Adjusting pressure to bring LaB6 (Pm-3m) to a target density

Question: at which pressure does the density of LaB6 (Pm-3m) reach 4.792 g/cm³, within 0.010 g/cm³? I answer it with WC calculations in GPAW. I can only run the calculations at 0, 2, 4, 6 and 8 GPa.

Starting point: 6 GPa, giving 4.950 g/cm³. The last result is too high, and pressure raises the density. I therefore chose 4 GPa as the next setting. Result: 4.900 g/cm³. From a straight line through the last two runs the target should lie at about -0.3 GPa. At 0 GPa, the closest I can use, I get 4.797 g/cm³. This is close enough to 4.792 g/cm³, and the search ends.